**Crystals that contain aluminium: identification of a crystal with a specified Young's modulus**

Target: Young's modulus of 49.35 GPa, within 6.00 GPa, among 8 crystals that contain aluminium. Method PBE, program VASP, one candidate per run.

The table below lists the formation energy for each candidate, as obtained in earlier calculations.

```
candidate	structure	formation energy (eV/atom)
Li2AlTl	Heusler	-0.128
AlInS3	P6_3/mmc	-0.715
ScAlO3	cubic perovskite	-2.860
YAlIn2N4	Cmmm	-0.469
Al2CuAgS4	I-4	-0.778
Y2Sc3AlN6	Pmmm	-1.565
AlGaAsP	I2_12_12_1	-0.461
Al3AsP2	Imm2	-0.579
```

In earlier results for crystals that contain aluminium, the Young's modulus is mostly lower where the formation energy is higher. This was taken as a guide for the search among crystals that contain aluminium.

1. Starting with AlInS3, a Young's modulus of 84.43 GPa is obtained.
2. To bring the value down, AlGaAsP is calculated (formation energy -0.461 eV/atom, higher): 110.58 GPa.
3. AlGaAsP does not follow the rule of thumb: its result moved away from the target. Factors besides the formation energy matter. Search continued. To bring the value down, Li2AlTl is calculated (formation energy -0.128 eV/atom, higher): 45.28 GPa.

This crystal is the one sought, and the search ends here.